The aim of this part is to find the strain along [100] under uniaxial stress at which the minimum direct gap of La2MgTiO6 (P2_1/c) reaches 3.11 eV, to within 0.01 eV, using PBE calculations in VASP 6.6.1. Only the settings 0, +1, +2 and +3 % were available for the runs.

I started with a run at +1 %, which gives 3.15 eV.

This is too high, and one run alone does not show which way to go, so a second run was made at +2 %, which gives 3.11 eV. Since this result lies within the tolerance, the search was complete after two runs.